Problem: at which biaxial strain in the (100) plane does the density of Ti3TaSi4 (Pmmm) reach 6.17 g/cm³, to within 0.01 g/cm³? This is answered by calculations with MACE-MPA-0 in MACE. Restrict the search to -2.4, -1.2, 0, +1.2 and +2.4 %, since these are the only settings at which runs can be carried out.

Starting at 0 %, the calculation gives 6.11 g/cm³. At present the value is too low. It is known that stretching a crystal usually lowers its density, so the search moves to −1.2 %. This gives 6.17 g/cm³. The result agrees with the target of 6.17 g/cm³ within the tolerance, so no further runs are needed.